Which biaxial strain in the (001) plane brings the band gap of MgSn5O6 (P4mm) to 0.534 eV, within 0.020 eV? MS2 calculations in VASP are made at several settings to find out. Geometries were taken from a prior relaxation with r2SCAN+D3(BJ). Runs are available only at -0.8, 0, +0.8 and +1.6 %.

The first run, at 0 %, gives 0.299 eV. The first value falls short of the target. A run at +1.6 % is needed to show the direction and yields 0.546 eV. This is within the tolerance. The search ends after two runs. Interpolating between the runs places exactly 0.534 eV at about +1.522 %.